Selecting from crystals with the half-Heusler structure that contain silicon by formation energy

Which of 12 crystals with the half-Heusler structure that contain silicon has a formation energy of −0.4267 eV/atom, within 0.0600 eV/atom? The search answers this by calculating one candidate at a time with PBEsol in Quantum ESPRESSO 7.5. The table shows the volume per atom for each candidate. These values were obtained in earlier calculations.

| candidate | volume per atom (Å³) |
|---|---|
| CoWSi | 13.86 |
| VNiSi | 13.27 |
| NiPdSi | 14.10 |
| PdPtSi | 15.14 |
| TiPtSi | 16.57 |
| NiSiGe | 14.14 |
| NiSiC | 10.44 |
| NiMoSi | 14.16 |
| NbNiSi | 14.73 |
| TiPdSi | 16.35 |
| TiNiSi | 13.99 |
| PdSiC | 13.06 |

For crystals with the half-Heusler structure that contain silicon, earlier results link volume per atom and formation energy. A higher value of one mostly comes with a lower value of the other. The choice of candidates follows this.

1. A first calculation for NiPdSi yields a formation energy of −0.1884 eV/atom.
2. The target is lower than this. A larger volume per atom is needed. NbNiSi, with 14.73 Å³, yields −0.4175 eV/atom.

The tolerance is met. The search ends after two runs.